The aim is to find, among 12 crystals of space group P-3m1, one with a volume per atom of 13.55 Å³ to within 0.40 Å³. Each candidate is calculated in turn with PBE in the unnamed code. The table below lists the mean atomic mass of each candidate, which is already known:

\begin{tabular}{lr}
\hline
candidate & mean atomic mass (u) \\
\hline
CaLi2Ag3 & 62.9 \\
Zr2HfS6 & 61.5 \\
Cs4PtIrF12 & 63.7 \\
Zr2HfSe6 & 92.8 \\
Mn2CoO3 & 36.1 \\
Mg2CdO3 & 34.8 \\
Zr2HfO6 & 50.8 \\
CaMg2N2 & 23.3 \\
LaScAl2O6 & 33.4 \\
YNbBe2Ge2 & 57.5 \\
CdCu2GeO4 & 47.0 \\
Fe3Ni2Ir4Si3 & 94.8 \\
\hline
\end{tabular}

In earlier results for crystals of space group P-3m1, the mean atomic mass and the volume per atom mostly rose together, with a higher mean atomic mass matching a larger volume per atom. This informs which candidate comes next.

Starting with Cs4PtIrF12, we obtain 20.36 Å³. Too high. The next choice is LaScAl2O6, whose mean atomic mass of 33.4 u is lower, and its result is 12.11 Å³. The straight line through the last two results reaches the target at a mean atomic mass of about 38.7 u. Next is Mn2CoO3, whose mean atomic mass of 36.1 u is nearest, and the result is 10.43 Å³. With Mn2CoO3, the result moved away from the target despite its mean atomic mass. The mean atomic mass is therefore not all that counts, and we continue. To raise the value, the next candidate has a higher mean atomic mass. This is CdCu2GeO4 at 47.0 u, giving 13.72 Å³. The result is close enough to 13.55 Å³, and this crystal completes the search.